Finding the biaxial strain in the (0001) plane that gives AlIn3P4 (R3m) its desired mean nearest-neighbour distance

Calculations with GFN1-xTB, performed in tblite, are used to locate the biaxial strain in the (0001) plane at which AlIn3P4 (R3m) has a mean nearest-neighbour distance of 2.4936 Å, within 0.0010 Å. Within this study, a crystal can be computed at -2, -1, 0, +1 and +2 % only.

At 0 %, the starting point, the calculation returns 2.5108 Å. It is well established that stretching a crystal usually moves its atoms apart. As the current result was too high, the setting −1 % was the sensible next choice, and it returned 2.5030 Å. On a linear estimate from the last two runs, the target lies near −2.2 %. The nearest setting on offer is −2 %, with a result of 2.4938 Å. That is close enough to the target of 2.4936 Å, so the search stops after three runs.